This section searches 12 films that contain tantalum for one with an ionisation energy of 5.329 eV, to within 0.090 eV. Candidates are calculated one at a time with PBEsol in GPAW. Earlier calculations provide the mean nearest-neighbour distance of each candidate, and the table below summarises them.

```
candidate       crystal structure                    film  mean nearest-neighbour distance (Å)
TaBiTe4(100)               Pmn2_1                   5.8 Å                                2.737
TaCuS3(001)                  Pnma                   5.8 Å                                2.254
TaNbAs2(010)                 Imm2                   3.4 Å                                2.504
TaAgO3(11-20)                R-3c                   8.2 Å                                2.001
Ta2O5(010)                      –  13 Å, O at the surface                                1.923
Ta2ZnO6(001)                   C2                  17.5 Å                                1.872
Ta2S5(010)                   Pmmn                   7.3 Å                                2.272
YTaO4(010)                   P2/c                  16.3 Å                                1.964
Sc2TaNbO8(001)               Immm                  10.3 Å                                1.969
TaVO5(010)                 P2_1/m                   7.4 Å                                1.769
ScTaO4(100)                 I-4m2                   5.9 Å                                1.930
Hf3Ta2O10(001)                  –  8 Å, Ta at the surface                                1.952
```

Earlier results for films that contain tantalum indicate that a larger mean nearest-neighbour distance mostly goes together with a lower ionisation energy. The choice of candidates was based on this.

As a starting point, TaAgO3(11-20) is calculated, giving an ionisation energy of 5.879 eV. The value exceeds the target, and the search therefore moves to a larger mean nearest-neighbour distance. For TaCuS3(001), with a mean nearest-neighbour distance of 2.254 Å, the result is 5.450 eV. By a linear estimate from the last two runs, the target lies at a mean nearest-neighbour distance of about 2.325 Å. The calculation for the nearest remaining candidate, Ta2S5(010) with 2.272 Å, gives 5.379 eV. This crystal is therefore the one that was sought, found after three runs.